One of 14 crystals that contain rhodium is wanted whose density is 10.34 g/cm³ within 0.50 g/cm³. The density comes from r2SCAN runs in GPAW 26.7.0, one crystal per run. Already available for every candidate is its mean atomic mass:

```
candidate	mean atomic mass (u)
Rh2As (antifluorite)	94
TiRhAs (half-Heusler)	75
Pd3Rh5Mo (Imm2)	103
Al2RhRu (Pm)	64
PtRh (R-3m)	149
NbRh (P4/mmm)	98
Li2GaRhO4 (P-3m1)	31
RhRu (C2)	102
CoCuRhIr (P3m1)	104
TaRh3 (Cu3Au type)	122
RhIr (P4/mmm)	148
Al4CuRh (Cmmm)	46
Li2ScRhO4 (P-3m1)	28
Rh3Pb2S2 (R-3m)	112
```

The mean atomic mass serves as a guide here, since earlier results for crystals that contain rhodium show that a higher mean atomic mass mostly comes with a higher density. The first candidate is TiRhAs, with a density of 7.42 g/cm³. Since that is too low, RhRu, with a higher mean atomic mass of 102 u, is next. Result: 12.34 g/cm³. A straight line through the last two results gives a target mean atomic mass of about 91 u. Rh2As, at 94 u, is the closest one left and yields 9.98 g/cm³. This is the crystal that was looked for. Total: three runs.